This brief searches 9 crystals of space group Imm2 for an effective electron mass of 0.336 mₑ within 0.010 mₑ. Candidates are calculated one by one with PBEsol+D3(BJ) in GPAW 26.7.0. The crystal structures had been relaxed beforehand with PBEsol.

Earlier calculations supply the band gap for the candidates, tabulated here.

| candidate | band gap (eV) |
|---|---|
| Ge2N2O | 2.7 |
| MgCd2Se3 | 1.1 |
| B3SbAsP | 0.4 |
| MgCd2Te3 | 1.2 |
| MgCd2S3 | 1.7 |
| Cd3Te2Se | 0.5 |
| GaIn4P5 | 0.7 |
| AlGa2SbAs2 | 0.4 |
| Ga2InAsP2 | 0.7 |

Earlier results suggest that, within crystals of space group Imm2, the effective electron mass is mostly larger where the band gap is larger. This informs the next choice.

Starting with Ga2InAsP2, the calculated effective electron mass is 0.061 mₑ. As the value is below the target, Ge2N2O is chosen next for its larger band gap of 2.7 eV. It yields 0.333 mₑ. The result is close enough to the target, and the search among crystals stops here.